**A target density of states near the Fermi level among crystals that contain lanthanum**

A density of states near the Fermi level of 1.055 states/eV per atom, within 0.030 states/eV per atom, is wanted from one of 11 crystals that contain lanthanum. Calculations with PBE in VASP 6.6.1 test the candidates one after another. The table below shows the volume per atom of each candidate, as found in earlier calculations.

```
candidate           volume per atom (Å³)
La2CuSi (P4/mmm)                    24.9
LaCuPO (P4/nmm)                     17.2
KLaCrO4 (I4mm)                      13.3
La2Y2Si3 (P-6m2)                    31.5
LaRh2Si2 (I4/mmm)                   17.7
LaPd2Sn (P4/mmm)                    21.9
KLaIrO4 (I4mm)                      14.2
La2Ga4Pd3Ir (P4mm)                  19.9
CaLa2Zr (P-3m1)                     33.9
LaCoAsO (P4/nmm)                    17.4
RbLaBi (I4/mmm)                     44.5
```

Earlier results on crystals that contain lanthanum show volume per atom and density of states near the Fermi level rising together in most cases. So a larger volume per atom points to a higher density of states near the Fermi level.

We start with KLaIrO4, which gives 0.562 states/eV per atom.

The result falls short of the target, so a larger volume per atom is needed. La2Y2Si3 has 31.5 Å³ and gives 1.070 states/eV per atom.

So this crystal is the one. The search took two runs.